We look for the biaxial strain in the (0001) plane that brings the effective hole mass of WMoSe4 (P-6m2) to 0.619 mₑ (tolerance 0.006 mₑ), using GFN1-xTB in tblite 0.8.0. Runs are possible only at -1, 0, +1 and +2 %.

The first run, at 0 %, gives 0.675 mₑ. This exceeds the target, but one result cannot say which way to move. A second run at -1 % gives 0.736 mₑ.

The linear estimate from the last two runs is about +0.9 %. We run at +1 %, the closest available setting, and get 0.631 mₑ. The result moves closer but still misses the target. A run further on, at +2 %, gives 0.600 mₑ. The target, 0.619 mₑ, falls between two neighbouring settings, +1 % and +2 %. Neither result lies within the tolerance, so no setting fits. +1 % comes nearest with 0.631 mₑ. By linear interpolation, the target corresponds to about +1.4 %.